Here the question is which crystal among 10 crystals that contain nitrogen reaches a maximum zone-centre phonon frequency without LO shift of 460 cm⁻¹, within 10 cm⁻¹. We calculate the maximum zone-centre phonon frequency without LO shift candidate by candidate with PBEsol+D3(BJ) in SIESTA 5.4.2.

From earlier calculations we know the bulk modulus of each candidate, and these values are collected in the table that follows.

```
candidate,structure,bulk modulus (GPa)
AlGaPN,R3m,115
In3AsPN,Imm2,81
MgGeN2,R3m,138
Al3P2N,P3m1,104
Ga3AsPN,Imm2,97
Al2PN,P3m1,117
GaN,wurtzite,184
MgGeN2,P3m1,138
InN,wurtzite,130
MgSnN2,P3m1,122
```

For crystals that contain nitrogen, earlier results suggest that a higher bulk modulus mostly goes with a higher maximum zone-centre phonon frequency without LO shift. This trend helps us decide which candidate to try next.

The first candidate is Al2PN, and the calculation gives 653 cm⁻¹. Since we are above the target, the next candidate should have a lower bulk modulus. We choose In3AsPN, whose bulk modulus is 81 GPa, and get 416 cm⁻¹. A straight line through the last two results puts the target at a bulk modulus of about 88 GPa. Of the candidates left, Ga3AsPN is closest, at 97 GPa. It gives 465 cm⁻¹. This is the crystal we wanted, found after three runs.